### Identification of a crystal with a prescribed minimum direct gap among crystals that contain magnesium

Calculations with rSCAN in GPAW are performed on one candidate at a time to find which of 16 crystals that contain magnesium has a minimum direct gap of 4.0 eV, within 0.1 eV.

Values of the volume per atom are available from earlier calculations for all candidates and are collected in the table below.

| candidate | structure | volume per atom (Å³) |
|---|---|---|
| MgZnS2 | P3m1 | 21.020 |
| MgSe | wurtzite | 26.268 |
| MgO | CsCl type | 9.025 |
| Mg3PN | Pm-3m | 14.287 |
| MgO | P4_2/mnm | 12.323 |
| MgZnSe2 | P3m1 | 24.427 |
| MgS2 | Pa-3 | 18.933 |
| MgHgS2 | P3m1 | 24.406 |
| Mg3AsN | Pm-3m | 14.852 |
| MgSe2 | Pa-3 | 22.584 |
| Mg3SbN | Pm-3m | 16.388 |
| Mg2Ge | antifluorite | 21.582 |
| MgZn2Se3 | P3m1 | 23.793 |
| MgO | wurtzite | 11.757 |
| Mg4SiSnO8 | F-43m | 10.361 |
| Ba2MgTeO6 | Fm-3m | 13.429 |

Earlier results for crystals that contain magnesium show that those with a larger volume per atom mostly have a smaller minimum direct gap. This trend was used to guide the choice of candidates.

For Mg3AsN, the first crystal calculated, the minimum direct gap comes out as 2.0 eV. The value is too low, and MgO (CsCl type), having a smaller volume per atom of 9.025 Å³, is therefore examined. It gives 4.5 eV. A straight line through the last two results places the target at a volume per atom of about 10.190 Å³. Of the remaining candidates, Mg4SiSnO8 comes nearest (10.361 Å³) and gives 4.0 eV. The target of 4.0 eV is reached within the tolerance, and the search was completed after three runs with this crystal.